## Locating a wanted maximum gap near the Fermi level among point defects in crystals that contain aluminium

Here the question is which of 10 point defects in crystals that contain aluminium reaches a maximum gap near the Fermi level of 1.364 eV, within 0.060 eV. We answer it by calculating one candidate after another with PBEsol in VASP 6.6.1. The following table reports the distance to the site's neighbours of each candidate as known from earlier calculations.

```
candidate,crystal structure,defect,mean distance to neighbours (Å)
Al6GaN7,R3m,5.56% Hg,2.2124
Al5AsP4,I-4m2,"Sb-doped, cell of 30 atoms",2.5954
Al3InN4,P-43m,"P-doped, cell of 32 atoms",2.2682
GaAlAs2,P-4m2,"P-doped, cell of 32 atoms",2.3836
Al2GaAsP2,Imm2,"Si-doped, cell of 30 atoms",2.3284
AlInAsP,Pmm2,"Pb-doped, cell of 32 atoms",2.7357
TaNbAl2O8,Cm,6.25% P,2.3540
Al2B3N5,Cm,"Zn-doped, cell of 30 atoms",1.9363
GaAlP2,Pm,25% Zn,2.3493
Al2CdSe4,I4_1/amd,"Zn-doped, cell of 28 atoms",2.4734
```

For point defects in crystals that contain aluminium, earlier results link a larger distance to the site's neighbours to a smaller maximum gap near the Fermi level in most cases, and the search relies on this link.

The first candidate is P-doped GaAlAs2, and its maximum gap near the Fermi level is 1.038 eV. The result falls short of the target. We turn to a crystal with a smaller distance to the site's neighbours, P-doped Al3InN4 with 2.2682 Å, and obtain 1.373 eV. This matches the target of 1.364 eV, and the search stops after two runs.